We looked for a crystal with a density of 6.253 g/cm³, within 0.200 g/cm³, among 13 crystals that contain ruthenium. Each candidate was calculated in turn with PBE in SIESTA 5.4.2. Already known for all candidates was the mean atomic mass, as shown in the following table.

\begin{tabular}{lrr}
\hline
candidate & structure & mean atomic mass (u) \\
\hline
LaRu2Ge2 & I4/mmm & 97.3 \\
V2RuWO10 & Pmn2\_1 & 39.1 \\
PdRu3Ge4 & Pm & 87.5 \\
RuMoN2 & P6\_3/mmc & 56.3 \\
AlCuPtRu2 & I4mm & 97.5 \\
Al2CuRu & P4/mmm & 54.6 \\
Ba2NbRuO6 & Fm-3m & 56.5 \\
IrRuSi4 & R-3m & 67.6 \\
RuWO4 & Cmmm & 58.2 \\
Sr2RuSnO6 & I4/m & 49.1 \\
Lu2Co5RuB4 & Cmmm & 65.7 \\
TaRu3N4 & P-3m1 & 67.5 \\
NbCoRu2 & P4/mmm & 88.5 \\
\hline
\end{tabular}

Previous results had indicated that, among crystals that contain ruthenium, a higher mean atomic mass usually meant a higher density, and candidates were chosen with this in view. For PdRu3Ge4, the first candidate, the density was 9.315 g/cm³. This was too high, so a crystal with a lower mean atomic mass was taken next: RuWO4, whose mean atomic mass was 58.2 u. It gave 8.673 g/cm³. As the value was above the target, Sr2RuSnO6 was calculated next, having a lower mean atomic mass, 49.1 u. It gave 6.131 g/cm³. It was thus the crystal that had been looked for, with a result matching the target of 6.253 g/cm³.